**A crystal with a target Fermi velocity among crystals that contain tantalum**

I searched 13 crystals that contain tantalum for a Fermi velocity of 6.06 ×10⁵ m/s, with a tolerance of 0.10 ×10⁵ m/s, calculating one candidate at a time with PBE+SOC in FLEUR. The crystal structures come from a prior PBEsol relaxation. These are the candidates and their mean atomic mass, which I already had.

<table>
<tr><th>candidate</th><th>mean atomic mass (u)</th></tr>
<tr><td>TaCo3 (Cu3Au type)</td><td>89.4</td></tr>
<tr><td>TaAu (P4/mmm)</td><td>189.0</td></tr>
<tr><td>TaPd3 (I4/mmm)</td><td>125.1</td></tr>
<tr><td>TiTaAl2 (Pmmm)</td><td>70.7</td></tr>
<tr><td>HfTaCN (P4/mmm)</td><td>96.4</td></tr>
<tr><td>TaIr3 (Cu3Au type)</td><td>189.4</td></tr>
<tr><td>TaMo3 (P4/mmm)</td><td>117.2</td></tr>
<tr><td>TaNb3 (P4/mmm)</td><td>114.9</td></tr>
<tr><td>TaNbC2 (P-3m1)</td><td>74.5</td></tr>
<tr><td>TaAl3 (I4/mmm)</td><td>65.5</td></tr>
<tr><td>TaGa3 (I4/mmm)</td><td>97.5</td></tr>
<tr><td>TaAl (P-3m1)</td><td>104.0</td></tr>
<tr><td>TaPtSi2 (P4/mmm)</td><td>108.0</td></tr>
</table>

I chose the next candidate using a trend from earlier results: for crystals that contain tantalum, a higher mean atomic mass mostly means a higher Fermi velocity.

I began with TaCo3. Its Fermi velocity comes out at 2.67 ×10⁵ m/s. The value is too low, so TaAu is tried next for its higher mean atomic mass of 189.0 u. It gives 6.03 ×10⁵ m/s. This crystal is the one I was searching for.